# Choosing the pressure at which ZrHfSe2O2 (Pmm2) attains a required lattice parameter b

This section looks for the pressure at which the lattice parameter b of ZrHfSe2O2 (Pmm2) comes to 3.9921 Å (to within 0.0050 Å). The calculations use MACE-MPA-0 in MACE 0.3.16. Calculations can be run only at the following settings: 0, 2, 4, 6 and 8 GPa.

We begin at 0 GPa, which gives 4.0396 Å. The value so far is too high. Since pressure usually shortens the lattice parameters, the next setting to try is 2 GPa, which gives 4.0137 Å. The last two points, joined by a straight line, reach the target at about 3.7 GPa. The closest available setting, 4 GPa, gives 3.9891 Å. The value lies inside the tolerance, so the search finishes with three runs.